## Which biaxial strain in the (001) plane brings Ta3VO10 (Pm) to the wanted volume per atom?

We calculate the volume per atom of Ta3VO10 (Pm) with PET-OMat-S+D3(BJ) in UPET at several values of the biaxial strain in the (001) plane, and stop when it reaches 13.45 Å³ within 0.02 Å³. We restrict the search to -0.8, 0, +0.8 and +1.6 %, since the setup allows runs at these settings only.

At 0 %, the first calculation yields 13.58 Å³.

The last run leaves the value too high. It is known that stretching a crystal usually gives it more volume. Accordingly, the next run takes -0.8 %, giving 13.45 Å³.

That meets the tolerance, and the search for 13.45 Å³ ends here.